For 12 crystals that contain zinc, the question is which one has an effective hole mass of 0.282 mₑ, give or take 0.070 mₑ. The effective hole mass of each candidate is calculated in turn with r2SCAN+D3(BJ) in VASP. Earlier calculations give the band gap for every candidate, as listed here.

```
candidate,structure,band gap (eV)
Mg4ZnHgAs4,P3m1,0.4
Zn3Bi2S2Cl8,C2/m,3.0
ZnSnO3,R32,1.9
MgZn2CdO4,Amm2,1.2
ZnSn7O8,Pmm2,0.8
ZnSnN2,P2_1/c,0.5
ZnHgSe2,P-4m2,0.4
ZnCdH4O4,P2/m,2.6
ZnSnO2,P4/nmm,1.5
K2ZnH2Br2,P4/mmm,1.2
MgZnSn2O6,R3,2.5
MgZnI4,P2/m,2.4
```

Within crystals that contain zinc, earlier results point to a larger effective hole mass for those with a larger band gap, in most cases. This serves as a guide in the search.

The first candidate is MgZnI4, and its effective hole mass comes out as 0.710 mₑ. That is too high, so a crystal with a smaller band gap comes next: ZnSnO2, with 1.5 eV. It gives 0.604 mₑ. Since the value is above the target, a candidate with a smaller band gap is chosen: K2ZnH2Br2, at 1.2 eV. Its result is 0.723 mₑ. This does not fit the rule of thumb: the result for K2ZnH2Br2 is further from the target, showing that band gap alone does not settle it. The search continues. With the result too high, ZnSn7O8 follows, having a smaller band gap of 0.8 eV. It gives 2.320 mₑ. Contrary to the rule of thumb, ZnSn7O8 took the value further from the target. Clearly band gap does not decide everything, and the search continues. With the result too high, Mg4ZnHgAs4 follows, having a smaller band gap of 0.4 eV. It gives 0.308 mₑ. This is the crystal that was looked for, so the search ends here.